## Volume per atom of C (diamond) as a function of biaxial strain in the (001) plane

The question here is at which biaxial strain in the (001) plane the volume per atom of C (diamond) reaches 5.63 Å³, within 0.02 Å³. We answer it with calculations using LDA in GPAW 26.7.0. Calculations are available only at the following settings: -2.4, -1.2, 0, +1.2 and +2.4 %.

At 0 %, the first run gives 5.51 Å³.

At this point the result is too low. It is known that stretching a crystal usually gives it more volume. The search therefore continues with +2.4 %, and the value becomes 5.74 Å³.

Drawing a straight line through the last two results, we expect the target at about +1.3 %. The run at +1.2 %, the nearest setting we can use, gives 5.63 Å³.

Since this is within the tolerance, the search is complete.